We have 12 crystals that contain gallium. We want one with a band gap of 0.721 eV, give or take 0.070 eV. Each candidate is calculated separately with PW91 in PySCF. Keep in mind how the structures were prepared. They were relaxed earlier with PBEsol. Here are the candidates with their mean atomic mass. These values are known in advance.

```
candidate       structure  mean atomic mass (u)
GaBi          zinc blende                 139.4
AlGaIn2SbAs3         Pmm2                  84.1
AlGa3As2P2           P3m1                  56.0
YGaP2                P3m1                  55.1
GaBiS3                R3c                  75.0
Sr2GaBiO6           Fm-3m                  55.0
AlGaRu2            P4/mmm                  74.7
GaP           zinc blende                  50.3
Ga2SbAs             P-4m2                  84.0
Al2GaN3              P3m1                  27.6
GaAlSb2             P-4m2                  85.1
GaCuTe2             I-42d                  97.1
```

Earlier work on crystals that contain gallium gives us a hint. If the mean atomic mass is higher, the band gap is mostly smaller. We follow this hint when choosing.

The search starts at Al2GaN3. There the band gap is 3.046 eV.

The target is lower than this. We move to a crystal with a higher mean atomic mass. That is GaCuTe2, at 97.1 u. The result is 0.256 eV.

A linear estimate from the last two results places the target near a mean atomic mass of 85.5 u. The closest remaining candidate is GaAlSb2, at 85.1 u, giving 0.660 eV.

That is a match. The crystal meets the target of 0.721 eV, and the search ends after three runs.